## Screening crystals that contain bromine for a target effective electron mass

To find which of 12 crystals that contain bromine reaches an effective electron mass of 0.35 mₑ, to within 0.01 mₑ, the candidates go through r2SCAN calculations in VASP one at a time. Earlier calculations supply one number per candidate, the band gap:

```
candidate             band gap (eV)
Bi2Se2IBr (Pmn2_1)            1.807
Cs2SnBr2Cl4 (I4/mmm)          2.528
CsSnIBrCl (Pmmm)              0.493
K2TeBr6 (P4/mnc)              2.381
Cs2AgAuBr6 (I4/mmm)           0.608
Cs2Sn2BrCl5 (I4/mmm)          0.829
Cs2SnI3Br3 (R3m)              0.946
Ca6Sb3Br2Cl (P31m)            1.853
KAs4BrO6 (P6/mmm)             3.531
Sr2IBrCl2 (P-6m2)             3.495
KAgBr2 (P-3m1)                2.828
Mg4AsBrCl4 (Amm2)             3.021
```

Within crystals that contain bromine, earlier results link a larger band gap to a larger effective electron mass in most cases. That link steers the choice. We begin with Cs2Sn2BrCl5. Its effective electron mass comes out as 0.16 mₑ. The value falls short, which calls for a larger band gap. Next comes K2TeBr6, with 2.381 eV, and it yields 0.63 mₑ. A straight-line estimate from the last two runs calls for a band gap of around 1.456 eV. Next comes Bi2Se2IBr, the nearest remaining candidate at 1.807 eV, which gives 0.35 mₑ. This is the crystal the search was looking for, found after three runs.